PET-MAD-S 1.6 calculations in UPET locate the biaxial strain in the (001) plane that gives Ga6Sb3AsP2 (Pm) a volume per atom of 24.2 Å³, within 0.1 Å³. The available runs cover -2.4, -1.6, -0.8 and 0 % and no settings in between.

The first run, at 0 %, gives 24.8 Å³.

The current result is too high, and stretching a crystal usually gives it more volume. The search therefore tries -0.8 % next and obtains 24.5 Å³.

A linear estimate from the last two results points to roughly -1.60 %, so the next run goes to -1.6 %, the closest available setting, and returns 24.2 Å³.

This is close enough to 24.2 Å³ to meet the tolerance, so no further runs follow.

All runs described so far appear in the table below in the order they were made.

| strain (%) | volume per atom (Å³) |
|---|---|
| 0 | 24.8 |
| -0.8 | 24.5 |
| -1.6 | 24.2 |